At which pressure does the lattice parameter a of Al2SbP (R3m) reach 4.060 Å, within 0.007 Å? We answer this with r2SCAN calculations in VASP 6.6.1. We can run the calculation at 0, 2, 4, 6 and 8 GPa, but not at any other setting.

At 4 GPa, the first result is 4.039 Å. So far the result is too low. It is known that pressure usually shortens the lattice parameters. This points to 0 GPa as the next setting, which yields 4.113 Å. The straight line through the last two results meets the target at roughly 2.9 GPa. Running at the nearest setting, 2 GPa, gives 4.074 Å. Neither 2 GPa nor 4 GPa meets the tolerance, although the target of 4.060 Å lies between their results and the two settings are neighbours. The closest result is 4.074 Å, from 2 GPa. Drawing a straight line between both results gives about 2.8 GPa for the target.